### The mean nearest-neighbour distance of NiGe (Pnma) as a function of strain along [001] under uniaxial stress

At which strain along [001] under uniaxial stress does NiGe (Pnma) reach a mean nearest-neighbour distance of 2.3270 Å, within 0.0005 Å? We answer this with HSE06 calculations in the unnamed code. Only the settings -2, -1, 0, +1 and +2 % are available for runs.

A first run at 0 % returns 2.3246 Å. The value so far is too low. Since stretching a crystal usually moves its atoms apart, the next run uses +2 %, which gives 2.3300 Å. Next, a linear estimate: about +0.9 %. The nearest available setting is +1 %, and it gives 2.3271 Å. That is close enough to the target of 2.3270 Å, and the search stops here.

The following table gives each run in turn, from first to last.

<table>
<tr><th>strain (%)</th><th>mean nearest-neighbour distance (Å)</th></tr>
<tr><td>0</td><td>2.3246</td></tr>
<tr><td>2</td><td>2.3300</td></tr>
<tr><td>1</td><td>2.3271</td></tr>
</table>